The search looks among 10 point defects in crystals that contain nickel for one with a substitution energy of 3.6 eV, within 0.1 eV. Candidates are calculated one by one with HSE06 in the unnamed code.

Earlier calculations give the change in volume per atom for every candidate, as listed below.

| candidate | crystal structure | defect | change in volume (%) |
|---|---|---|---|
| Ni2Ge | P6_3/mmc | Co-doped, cell of 36 atoms | -0.185 |
| CaNiGe | P4/nmm | Ga-doped, cell of 24 atoms | 0.722 |
| NiSi | P2_13 | In-doped, cell of 32 atoms | 2.408 |
| Ta2Ni3 | P4/nmm | Nb-doped, cell of 40 atoms | 0.005 |
| InNi3Sn2 | P6/mmm | Ga-doped, cell of 36 atoms | -0.831 |
| CaAl2Ni3 | P6/mmm | Ba-doped, cell of 36 atoms | 1.842 |
| InNi | CsCl type | Al-doped, cell of 32 atoms | -1.240 |
| AlNi | CsCl type | Sn-doped, cell of 32 atoms | 3.966 |
| NiPdGe | P4/nmm | Sn-doped, cell of 24 atoms | 2.233 |
| HfNi2Si2 | I4/mmm | As-doped, cell of 45 atoms | 0.436 |

Earlier data on point defects in crystals that contain nickel show that the substitution energy is mostly higher where the change in volume per atom is larger. This holds for point defects in crystals that contain nickel and directs the search. For Nb-doped Ta2Ni3, the first candidate, the substitution energy comes out as 0.3 eV. The result falls short of the target. Sn-doped AlNi, whose change in volume per atom is larger at 3.966 %, follows and gives 3.6 eV. This is the crystal sought. The search took two runs.